Goal: among 12 crystals of four elements, find one whose bulk modulus is 163.9 GPa within 7.0 GPa. Method: SevenNet-0+D3(BJ) calculations in SevenNet 0.13.0, one candidate after another.

Each candidate's volume per atom is known from earlier calculations. The values are:

| candidate | volume per atom (Å³) |
|---|---|
| YSc4AlN6 (Cm) | 11.3 |
| Bi4Te4SeS (P2/m) | 31.1 |
| LuAlSi2O7 (C2/m) | 10.8 |
| Cd2SiGeO6 (R3) | 11.0 |
| Cs2GePbCl6 (Fm-3m) | 32.9 |
| HfTi2SiO8 (Immm) | 10.3 |
| AlGa3In2N6 (P31m) | 12.6 |
| WMo3Se2S6 (Imm2) | 17.9 |
| LaYAl2O6 (P-3m1) | 12.7 |
| SrTi2PbO6 (Fm-3m) | 12.1 |
| ScGa2InO6 (Cm) | 12.2 |
| KLaHf2O6 (Pmm2) | 13.9 |

Earlier results for crystals of four elements show that those with a larger volume per atom mostly have a lower bulk modulus. This rule guides the choice of the next candidate. First, Bi4Te4SeS is calculated. The result is a bulk modulus of 40.6 GPa. This is too low, so the next candidate should have a smaller volume per atom. We take KLaHf2O6, whose volume per atom is 13.9 Å³. It gives 152.1 GPa. Linear estimate: a volume per atom of about 12.1 Å³. Nearest candidate left: SrTi2PbO6, with 12.1 Å³. Result: 173.5 GPa. From the last two results, a straight line points to a volume per atom near 12.9 Å³. LaYAl2O6 is nearest among those left, with 12.7 Å³, and gives 161.5 GPa. The value is within the tolerance. This crystal is therefore the one sought, and the search ends after four runs.